Which of 12 films with (100) faces has an ionisation energy of 8.69 eV, within 0.08 eV? We calculate the ionisation energy one candidate at a time with PBE+D3 in GPAW 26.7.0. Before these calculations, the structures had been relaxed with PBE. The candidates and their band gaps, known from earlier calculations, are listed below.

| candidate | crystal structure | film | band gap (eV) |
|---|---|---|---|
| BAsO4(100) | I-4 | 4.6 Å | 2.705 |
| Ga3As2P(100) | Imm2 | 8.0 Å | 1.165 |
| SiO2(100) | rutile | 6.4 Å | 4.614 |
| Ga2O3(100) | C2/m | 12.1 Å | 1.985 |
| BeO(100) | P4_2/mnm | 4.6 Å | 5.380 |
| InCuSe2(100) | Pmn2_1 | 8.3 Å | 0.432 |
| MgH2(100) | rutile | 13.5 Å | 3.391 |
| Ga4In2SbAsP4(100) | – | 8 Å, Sb at the surface | 1.164 |
| CdSnO3(100) | C2/m | 17.4 Å | 0.772 |
| Ga2InAsP2(100) | – | 8 Å, As at the surface | 1.266 |
| ZnSnO3(100) | C2/m | 10.4 Å | 1.612 |
| Ga4In2AsP4N(100) | – | 8 Å, N at the surface | 0.971 |

For films with (100) faces, earlier results indicate that the ionisation energy is mostly higher where the band gap is larger, and the search made use of this.

We begin with ZnSnO3(100), which gives 6.75 eV.

The value falls short of the target, so the next candidate has a larger band gap. This is SiO2(100), with 4.614 eV, and it gives 8.71 eV.

This is the crystal that was sought, and the search ends here.